With PBEsol in GPAW, the surface energy of 11 films that contain tin is calculated in turn to find one within 0.06 J/m² of 1.74 J/m².

The table lists the mean nearest-neighbour distance of each candidate from earlier calculations.

\begin{tabular}{lrrr}
\hline
candidate & crystal structure & film & mean nearest-neighbour distance (Å) \\
\hline
CuAu3Sn4(100) & C2/m & 10.8 Å & 2.6451 \\
Fe3Sn(110) & Fm-3m & 8.4 Å & 2.4914 \\
AuPdSn2(10-10) & P-3m1 & 10.8 Å & 2.7137 \\
Ag2SnTe3(100) & Imm2 & 4.6 Å & 2.6820 \\
GaSnTe2(110) & P4/mmm & 9.1 Å & 2.9607 \\
SnPbSeS(11-20) & R3m & 10.5 Å & 2.6793 \\
SnGeSiC(11-20) & R3m & 9.3 Å & 2.0586 \\
Cu2SnS3(010) & Cc & 17.2 Å & 2.2873 \\
MgSn2O5(001) & Cmcm & 15.3 Å & 1.9994 \\
Mn3Sn(0001) & P6\_3/mmc & 6.4 Å & 2.5337 \\
Sn3N4(0001) & P6\_3/m & 6.9 Å & 2.0574 \\
\hline
\end{tabular}

For films that contain tin, earlier results link a larger mean nearest-neighbour distance to lower values of surface energy in most cases, which guides the choice of candidate. First comes CuAu3Sn4(100), which gives 1.02 J/m². That is too low, so a crystal with a smaller mean nearest-neighbour distance comes next: Cu2SnS3(010), with 2.2873 Å. It gives 0.50 J/m². Cu2SnS3(010) does not follow the rule of thumb: its result is further from the target. Other factors besides the mean nearest-neighbour distance play a part, and the search continues. As the result falls short of the target, the next candidate has a smaller mean nearest-neighbour distance. This is Sn3N4(0001), at 2.0574 Å, which gives 1.39 J/m². The value is too low, so MgSn2O5(001) is tried next for its smaller mean nearest-neighbour distance of 1.9994 Å. It gives 1.77 J/m². This is the crystal that was looked for, and the search ends.